The following runs, performed with PET-MAD-S 1.6+D3(BJ) in UPET, seek the biaxial strain in the (0001) plane that brings the mean nearest-neighbour distance of W4Se3S5 (P3m1) to 2.444 Å, with a tolerance of 0.001 Å. Calculations are available only at the following settings: -1.5, -1, -0.5 and 0 %.

The first run, at -1 %, gives 2.441 Å. So far the result is too low. It is known that stretching a crystal usually moves its atoms apart. The search therefore moves to 0 %, which yields 2.449 Å. Linear estimation from the two latest results suggests a setting of about -0.62 %. The nearest one available, -0.5 %, returns 2.445 Å. The deviation from the target is within the tolerance, and the search stops here.